The task is to find the biaxial strain in the (10-10) plane at which Si5SnC6 (P3m1) has a band gap of 0.58 eV, within 0.04 eV. The runs use r2SCAN in VASP. The geometries come from an earlier relaxation with PBEsol. The set of possible settings is fixed. It consists of -3.6, -2.4, -1.2 and 0 %.

At 0 %, the first run gives 1.04 eV. The first run used a setting at one end of the range. Its result was too high. Only settings on one side remain. The next run uses −2.4 % and gives 0.70 eV. Draw a straight line through the last two results. It meets the target at roughly −3.2 %. Next run: −3.6 %, giving 0.50 eV. No setting meets the tolerance. −3.6 % and −2.4 % are neighbouring settings. The target 0.58 eV lies between their results, but neither result is close enough. The closer one is −3.6 %, with 0.50 eV. A straight line between the two results reaches the target at about −3.1 %.